Finding the biaxial strain in the (001) plane that gives Sr2Bi2BrClO4 (Amm2) a chosen density

For Sr2Bi2BrClO4 (Amm2), we look for the biaxial strain in the (001) plane at which the density comes to 6.34 g/cm³, within 0.01 g/cm³. Each run is a calculation with PET-MAD-S 1.6 in UPET 0.3.1. Calculations are available only at the following settings: -2.25, -1.5, -0.75 and 0 %.

The first run, at 0 %, gives 6.19 g/cm³. The value so far is too low. Since stretching a crystal usually lowers its density, the next setting should lie on the side this indicates, so we try -0.75 %. It gives 6.23 g/cm³. From a straight line through the two most recent results, the target lies at about -2.81 %. So the next run is at -2.25 %, the nearest available setting. It gives 6.34 g/cm³. The search therefore ends after three runs, since the result is within the tolerance.